Target: a volume per atom of 17.09 Å³ for BaSnSO2 (P4/mmm), within 0.07 Å³. The setting to vary is the pressure. All runs use r2SCAN in the unnamed code. Settings are fixed in advance. They are 0, 2.5, 5 and 10 GPa, and runs are possible at these only.

The first run is at 10 GPa. It gives 16.48 Å³. So far the result is too low. Since pressure lowers the volume per atom, the search moves to 5 GPa. That run gives 17.08 Å³. This is within the tolerance. The search ends.